For TiSi2O6 (C2), the biaxial strain in the (001) plane giving a minimum direct gap of 4.406 eV within 0.007 eV is sought by calculation (PBEsol, GPAW). Settings that can be run are limited to -2.4, -1.6, -0.8 and 0 %.

Initial setting -2.4 %. Result: 4.454 eV.

The starting setting was the end of the available range, and its value was too high. The search can move in one direction only. Next: -0.8 %, giving 4.384 eV.

A straight line through the last two runs reaches the target at about -1.30 %. Nearest available setting -1.6 %: 4.421 eV.

Between -1.6 % and -0.8 % there is no further setting, and the target 4.406 eV lies between their results without either being within tolerance. Nearest result: 4.421 eV, from -1.6 %. Estimated crossing by straight line: about -1.28 %.